Data on V2CdO6 (C2/m): biaxial strain in the (010) plane and the resulting minimum direct gap

This section records a search for the biaxial strain in the (010) plane that brings the minimum direct gap of V2CdO6 (C2/m) to 2.291 eV, with a tolerance of 0.009 eV. All runs use PBEsol in Quantum ESPRESSO. Calculations are available only at the following settings: 0, +1, +2 and +3 %.

At +3 %, the first run yields 2.394 eV. With the first value too high at an end of the available range, all remaining settings lie on one side of it. Next comes +1 %, at which the result is 2.286 eV. This is within the tolerance, and the search ends after two runs.